To find the biaxial strain in the (010) plane that brings the density of SiGe3O8 (C2) to 3.417 g/cm³ (within 0.007 g/cm³), I ran a series of PBE calculations with VASP 6.6.1. The choice is limited to -2.4, -1.6, -0.8 and 0 %, so any answer has to be one of those.

At 0 % the result is 3.326 g/cm³. At this point the result is too low. The physics helps here: stretching a crystal usually lowers its density. So -1.6 % is the sensible next step, and it returns 3.412 g/cm³. That meets the target within the tolerance, and the search ends here.